### Matching the volume per atom of GaInSbAs (R3m) to a target through the biaxial strain in the (0001) plane

We searched for the biaxial strain in the (0001) plane that brings the volume per atom of GaInSbAs (R3m) to 29.490 Å³ within 0.090 Å³, using PBE in VASP. The calculations are limited to -4.5, -3, -1.5 and 0 %.

The run at 0 % comes first and gives 30.091 Å³.

Because stretching a crystal usually gives it more volume, a result that is too high points to -3 %. That run gives 28.827 Å³.

From a straight line through the last two runs, the estimate is -1.4 %. The run at -1.5 %, nearest to it, gives 29.447 Å³.

That matches 29.490 Å³ within tolerance, so the search stops here, after three runs.